Finding the share of Ba replaced by Sr that gives BaO (rock salt) a chosen mean nearest-neighbour distance

At which share of Ba replaced by Sr does the mean nearest-neighbour distance of BaO (rock salt) reach 2.702 Å, within 0.009 Å? This section answers the question with PBEsol calculations in VASP. The runs can only be made at the following settings: 0, 25, 50, 75 and 100 %.

A first calculation at 50 % yields 2.663 Å. This is too low, and a single run does not show which way to go. So a second run is made at 0 %. It gives 2.745 Å. Following a straight line through the last two points, the target should lie near 26 %. So the next run is at 25 %, the closest setting, and gives 2.707 Å. With this result close enough to 2.702 Å, the search ends after three runs.